**Adjusting the mean nearest-neighbour distance of Ti (bcc) by varying the pressure**

The question is at which pressure the mean nearest-neighbour distance of Ti (bcc) reaches 2.829 Å, within 0.002 Å. Calculations with GFN1-xTB in tblite provide the answer. Only the settings 0, 1.5, 3 and 6 GPa can be examined, as the runs are restricted to these values.

The first calculation, at 0 GPa, gives 2.849 Å. Because pressure usually brings the atoms closer together, a result that is too high points to the side of the range where 1.5 GPa lies, and the run at that setting gave 2.838 Å. A linear estimate based on the two most recent runs places the target near 2.7 GPa, so the next calculation is made at 3 GPa, the closest available setting. It yields 2.829 Å. This lies within the tolerance, and the search ended there.